Search for the share of Si replaced by Ge that sets the lattice parameter a of Pt2Si (P-62m)

This section searches for the share of Si replaced by Ge that gives Pt2Si (P-62m) a lattice parameter a of 6.5353 Å, with a tolerance of 0.0100 Å. All runs use r2SCAN, as implemented in VASP. The available settings are limited to 0, 33.3, 66.7 and 100 %.

We start at 0 %, which gives 6.4787 Å.
The value from the first run, at the end of the range, is too low. The search therefore continues on the one remaining side with 66.7 %, which yields 6.6429 Å.
A linear estimate from the last two runs places the target near 23 %. The closest setting that can be run is 33.3 %, and it gives 6.5356 Å.
With this result inside the tolerance, the search is complete after three runs.